# Crystals of space group C2/m that contain silicon: screening by volume per atom

15 crystals of space group C2/m that contain silicon. Looking for a volume per atom of 13.89 Å³ (within 0.20 Å³). One calculation per candidate, PBEsol in CP2K. Candidates and their mean atomic mass, known in advance:

```
candidate	mean atomic mass (u)
W2MoSi6	70.24
SiSn3O8	42.68
Y2Si2O7	31.45
CoNiRu2Si8	45.37
Si3C	24.07
Zr2SiGeO8	34.26
VW2Si6	65.24
SiGeSn2O8	38.84
HfW2Si6	79.41
NbW2Si6	69.90
Co2NiIrSi8	49.45
HfSi3O8	32.56
Ti3SiO8	24.97
Ti2SiGeO8	27.04
HfSi3Se8	74.54
```

Among crystals of space group C2/m that contain silicon, earlier results link a higher mean atomic mass to a larger volume per atom in most cases. The choice follows this.

First calculation, Y2Si2O7: 13.04 Å³.

This is below the target, so a crystal with a higher mean atomic mass is next: SiGeSn2O8, with 38.84 u. It gives 10.66 Å³.

SiGeSn2O8 moved away from the target, against the rule of thumb. So mean atomic mass is not all that counts. Search continues. Under target, so higher mean atomic mass next. Candidate VW2Si6, mean atomic mass 65.24 u. Result: 13.20 Å³.

Linear estimate for mean atomic mass: 72.41 u. HfSi3Se8 is closest among those left, with 74.54 u. Value 21.65 Å³.

Linear estimate: mean atomic mass near 66.00 u. Nearest remaining candidate is NbW2Si6, at 69.90 u. Got 13.83 Å³.

That matches the target of 13.89 Å³. This is the crystal we looked for.